This section looks among 9 crystals that contain copper for one whose maximum zone-centre phonon frequency without LO shift lies within 2.0 cm⁻¹ of 252.6 cm⁻¹. Each candidate was calculated in turn with MEAM in LAMMPS. Earlier calculations give the volume per atom for every candidate, as shown below.

```
candidate   structure  volume per atom (Å³)
Co2Cu            C2/m                 11.48
Cu3Pt      Cu3Au type                 12.72
Cu6Pt            C2/m                 12.36
CoCu3            C2/c                 11.75
Cu3Pt2           R-3m                 13.44
Cu4Pd            I4/m                 11.95
CoCu3            Cmcm                 11.76
CoCu        NiAs type                 11.61
Co3Cu2           Immm                 11.45
```

For crystals that contain copper, earlier results indicate that the maximum zone-centre phonon frequency without LO shift is mostly lower where the volume per atom is larger. I chose the candidates accordingly.

A first calculation for Co3Cu2 gave 277.5 cm⁻¹.

As the result was above the target, the next candidate needed a larger volume per atom. Cu4Pd, with 11.95 Å³, gave 209.5 cm⁻¹.

I estimated the required volume per atom at about 11.63 Å³ with a straight line through the last two points. CoCu, at 11.61 Å³, was the closest match left and gave 231.5 cm⁻¹.

To bring the value up, I chose Co2Cu, whose volume per atom is smaller at 11.48 Å³. Its result was 252.6 cm⁻¹.

With this result inside the tolerance, this crystal is the one sought, found after four runs.